Using PBEsol in VASP, we searched for the biaxial strain in the (001) plane giving a density of 7.978 g/cm³ for ZrNiSn (half-Heusler), to within 0.020 g/cm³. Only the settings -2, -1, 0, +1 and +2 % were accessible to the calculations.

We started at −2 %, which gave 8.207 g/cm³.

−1 % came next and gave 8.092 g/cm³. It was chosen because the value had been too high and stretching a crystal usually lowers its density.

From a straight line through the last two points, the target lay at about 0.0 %. The run at 0 %, the nearest setting, gave 7.978 g/cm³.

This met the target of 7.978 g/cm³ within the tolerance after three runs in total.

The runs are listed below in the order in which they were done.

```
strain (%),density (g/cm³)
-2,8.207
-1,8.092
0,7.978
```